**Choosing one of the crystals that contain iron by its formation energy**

The question here was which of the 14 crystals that contain iron reaches a formation energy of −1.4806 eV/atom to within 0.0900 eV/atom. I used PBEsol in Quantum ESPRESSO and calculated the candidates one after the other. The table below lists the mean atomic mass of each candidate, which was already known.

| candidate | structure | mean atomic mass (u) |
|---|---|---|
| Mn2Fe3Co | P3m1 | 56.06 |
| Fe4N | Pm-3m | 47.48 |
| FeCoPd2 | P2/m | 81.90 |
| CaZrFe2O6 | R32 | 33.90 |
| SrFe2As2 | I4/mmm | 69.83 |
| Fe2Ni2Pd3Pt | Pmm2 | 92.93 |
| MnFe7B4 | Cmm2 | 40.76 |
| FePd | CsCl type | 81.13 |
| FeNi | Pmmn | 57.27 |
| MnFeGe | P6_3/mmc | 61.14 |
| SrZrFe2O6 | P4/mmm | 38.65 |
| MnFeCo2 | P2/m | 57.16 |
| Mn2FeCo | Immm | 56.16 |
| Na2FeO3 | Cmc2_1 | 24.97 |

I chose the next candidate based on earlier results for crystals that contain iron, where a higher mean atomic mass usually comes with a higher formation energy.

My first calculation was for Fe4N, with a result of −0.1132 eV/atom. This was too high, so I chose a crystal with a lower mean atomic mass next: Na2FeO3, whose mean atomic mass is 24.97 u. It gave −1.4679 eV/atom. That meets the target of −1.4806 eV/atom within the tolerance, so this is the crystal I wanted, found after two runs.